Here the task was to find, among 11 crystals that contain tin, a crystal with a volume per atom of 27.9 Å³ (tolerance 0.9 Å³). We worked through them one by one with PBE calculations in VASP.

This was the mean atomic mass we already knew for each candidate:

| candidate | structure | mean atomic mass (u) |
|---|---|---|
| Sn3SbSe | Pm-3m | 111 |
| SnH5 | P-6m2 | 21 |
| CoSn | CsCl type | 89 |
| SnH | I4/mmm | 60 |
| SnO | P6/mmm | 67 |
| SnTe3 | P4mm | 125 |
| Sc2SnSe5 | P-3m1 | 75 |
| GeSn2O2 | I4/mmm | 68 |
| Nb2SnSe | P4/mmm | 96 |
| Zn2SnN3 | P6/mmm | 49 |
| Ge2Sn3 | I4/mmm | 100 |

We relied on a trend from earlier results for crystals that contain tin: a higher mean atomic mass mostly came with a larger volume per atom.

First up was Zn2SnN3. Its volume per atom was 22.5 Å³. That was too low, so the next crystal had a higher mean atomic mass. It was SnO, with 67 u, and it gave 20.4 Å³. Against the rule, SnO ended up further from the target, a reminder that mean atomic mass was not everything. We carried on. To bring the value up, the next pick had a higher mean atomic mass. It was Nb2SnSe, whose mean atomic mass was 96 u, and the result was 37.4 Å³. The linear estimate from the last two results gave a mean atomic mass of about 80 u for the target. Nearest among the rest was Sc2SnSe5, at 75 u, with a result of 28.4 Å³. This was the crystal we wanted, so we stopped there.